Finding the biaxial strain in the (001) plane at which CaLaAuSi3 (Amm2) reaches a target volume per atom

The question is at which biaxial strain in the (001) plane the volume per atom of CaLaAuSi3 (Amm2) reaches 20.529 Å³, within 0.030 Å³. We answer it with LDA calculations in VASP. Only -2.25, -1.5, -0.75 and 0 % are possible settings for a run here.

The first run, at 0 %, gives 20.934 Å³. So far the result is too high. The physics helps here: stretching a crystal usually gives it more volume. Following that, we run -0.75 % and obtain 20.729 Å³. The linear estimate from the last two runs is about -1.48 %. The nearest setting we can use is -1.5 %: 20.525 Å³. The result matches 20.529 Å³ within the tolerance, which ends the search after three runs.